At which strain along [110] under uniaxial stress does the transverse strain of LaFeSi (P4/nmm) come to 0.339 %, within 0.030 %? This was determined from MACE-MPA-0 calculations in MACE. It should be kept in mind that calculations are possible at -1, -0.5, +0.5 and +1 % and at no other settings.

The first run, at −0.5 %, gives 0.165 %.

The value so far is too low. Since a crystal that is stretched in one direction usually shrinks across it, the next run uses −1 %, which gives 0.336 %. This falls within the tolerance, so the search is complete after two runs.